This search looks for the pressure that gives Ge (diamond) a density of 5.72 g/cm³, to within 0.02 g/cm³. Each run is a Tersoff calculation in LAMMPS 22 Jul 2025. Runs can be made at 0, 1.5, 3, 4.5 and 6 GPa only.

At 3 GPa, the first result is 5.53 g/cm³. The result so far was too low. Since pressure raises the density, the next run used 4.5 GPa. It gave 5.62 g/cm³. By a linear estimate, the target lies at about 6.2 GPa. The run is made at 6 GPa, the nearest possible setting. It yields 5.71 g/cm³. The result lies within the tolerance. No further runs were needed.